Searching crystals that contain gallium for the desired maximum zone-centre phonon frequency without LO shift

This section follows a search through 16 crystals that contain gallium for a maximum zone-centre phonon frequency without LO shift of 353.09 cm⁻¹, with a tolerance of 20.00 cm⁻¹, where each candidate was calculated in turn with PBEsol in VASP 6.6.1. The following table gathers the mean nearest-neighbour distance of the candidates, taken from earlier calculations.

\begin{tabular}{lrr}
\hline
candidate & structure & mean nearest-neighbour distance (Å) \\
\hline
AlGa4N5 & I-4 & 1.92 \\
Sr2NbGaO6 & P4/mmm & 2.10 \\
AlGa2AsN2 & P3m1 & 2.02 \\
GaSb3N4 & P3m1 & 2.08 \\
AlGaAu2O4 & R-3m & 1.99 \\
GaSbAs2 & R3m & 2.52 \\
Y2AlGaN4 & I-4 & 2.01 \\
GaB2PN2 & I-4m2 & 1.77 \\
GaAlAs2 & I-42d & 2.46 \\
Rb2GaInSe4 & I-42m & 2.71 \\
AlGa2As3 & P3m1 & 2.45 \\
YGaIn2N4 & Pm & 2.07 \\
Ga2InSbN2 & Imm2 & 2.15 \\
Al3Ga3AsN5 & P3m1 & 1.96 \\
NbGaO4 & Cmmm & 1.97 \\
GaBAsN & P3m1 & 1.80 \\
\hline
\end{tabular}

For crystals that contain gallium, previous results indicate that the maximum zone-centre phonon frequency without LO shift is mostly lower when the mean nearest-neighbour distance is larger, and the search made use of this. The search begins with NbGaO4, which gives a maximum zone-centre phonon frequency without LO shift of 797.18 cm⁻¹. The value is too high, which points to a crystal with a larger mean nearest-neighbour distance, and GaSbAs2, whose mean nearest-neighbour distance is 2.52 Å, yields 267.84 cm⁻¹. A linear estimate from the two latest results places the target near a mean nearest-neighbour distance of 2.43 Å, so AlGa2As3, whose mean nearest-neighbour distance of 2.45 Å is the closest among those remaining, is next. It gives 363.76 cm⁻¹. The value is close enough to 353.09 cm⁻¹ to identify this crystal as the one sought, after three runs.